Steering SnPb4Se2S3 (I4/mmm) towards a target volume per atom through the biaxial strain in the (110) plane

The aim here is to find the biaxial strain in the (110) plane at which SnPb4Se2S3 (I4/mmm) has a volume per atom of 28.7 Å³, give or take 0.1 Å³, using calculations with r2SCAN in VASP. The calculations can only be run at a fixed set of settings, however: 0, +1.2, +2.4 and +3.6 %.

A first calculation at +1.2 % comes out at 28.0 Å³.

Because stretching a crystal usually gives it more volume, a value that is too low points towards +2.4 %. Running that setting yields 28.6 Å³. That is within the tolerance, so the search stops here.